This search looked for the pressure that brought the band gap of AlGa3P4 (Amm2) to 1.380 eV, within 0.005 eV, using LDA calculations in GPAW. The settings open to the runs were limited to 0, 1.5, 3, 4.5 and 6 GPa.

At 1.5 GPa, the first result was 1.406 eV. Since the result was too high and a single run did not show the direction, 0 GPa was tried next. The value there was 1.426 eV.

From the last two runs, a linear estimate placed the target near 3.5 GPa. The closest setting that could be used was 3 GPa, where the value was 1.382 eV. The result matched the target of 1.380 eV within the tolerance, and no further runs were made.